SnO2 (rutile): the biaxial strain in the (110) plane is sought at which the volume per atom equals 12.518 Å³ within 0.050 Å³. Runs use PBE in SIESTA 5.4.2. The available settings are limited to -2.4, -1.2, 0, +1.2 and +2.4 %.

The first run, at 0 %, gives 13.011 Å³. The last result was too high. Given that stretching a crystal usually gives it more volume, −2.4 % is chosen next. It yields 12.492 Å³. This is within tolerance. The search ends.